The aim here is to find the strain along [001] under uniaxial stress at which SnPb4Te4Se (Imm2) has a density of 7.414 g/cm³, to within 0.010 g/cm³, using PBE in SIESTA. We can run calculations at -1.2, 0, +1.2 and +2.4 %, and at no other settings.

A first calculation at 0 % yields 7.481 g/cm³. So far the value is too high. Since stretching a crystal usually lowers its density, the next run moves to the side that this points to, with +1.2 %, and gives 7.444 g/cm³. From a linear estimate based on the last two runs, the target lies at about +2.2 %. Running at +2.4 %, the nearest available setting, yields 7.394 g/cm³. No available setting works here. The neighbouring settings +1.2 % and +2.4 % bracket the target of 7.414 g/cm³, yet both miss it by more than the tolerance. The closest result comes from +2.4 %, at 7.394 g/cm³. Drawing a straight line between the two results puts the target at roughly +1.9 %.

The runs discussed so far are gathered below, listed in the sequence in which they were done.

| strain (%) | density (g/cm³) |
|---|---|
| 0 | 7.481 |
| 1.2 | 7.444 |
| 2.4 | 7.394 |